This memo reports a search for the strain along [111] under uniaxial stress at which CdS (zinc blende) has a volume per atom of 26.06 Å³, to within 0.02 Å³. All runs use PBE in VASP 6.6.1. Runs are available only at -0.75, 0, +0.75 and +1.5 %.

At 0 %, the starting point, the result is 26.09 Å³.

So far the value is too high, and stretching a crystal usually gives it more volume. On that basis -0.75 % is next. Outcome: 26.01 Å³.

For the neighbouring settings -0.75 % and 0 %, the results sit on either side of 26.06 Å³, but neither lies within tolerance. The search closes here without a match. Nearest is 0 % at 26.09 Å³, and linear interpolation suggests about -0.28 %.